Which of 9 crystals that contain oxygen has a band gap of 1.701 eV within 0.100 eV? Candidates calculated in turn with PBE+D3(BJ) using GPAW. Relaxation was done separately, with PBE. Table of candidates with mean atomic mass, known in advance:

```
candidate	mean atomic mass (u)
SiGeN2O (Cc)	29
NaMgBO3 (C2/c)	18
CdSiGeSnO7 (P1)	40
CdGe2SnO7 (C2)	44
MgZn6CdO8 (Imm2)	41
SnSiO4 (P-3m1)	35
SiO2 (P3_221)	20
InBiO2 (P6_3/mmc)	89
CdO (rock salt)	64
```

Previous results for crystals that contain oxygen: higher mean atomic mass, mostly smaller band gap. Used to order the candidates.

Start with InBiO2: 0.000 eV. Below target, so lower mean atomic mass next: CdGe2SnO7, mean atomic mass 44 u, gives 1.703 eV. Accepted as the crystal looked for. Total: two runs.